For ScRu (CsCl type), the share of Sc replaced by Al is to be found at which the density of states near the Fermi level comes to 0.849 states/eV per atom, with a tolerance of 0.004 states/eV per atom. The runs are done with revPBE in SIESTA. The calculations were done on structures that had previously been relaxed with PBE. Runs may be carried out at 0, 33.3, 66.7 and 100 %, and at no other settings.

The first run is made at 33.3 %, and 0.860 states/eV per atom is obtained.
The result is too high, and the direction cannot be told from a single run. At 66.7 %, 0.850 states/eV per atom is then found.
The result lies close enough to the target, and no further runs are needed. In total, two runs were made.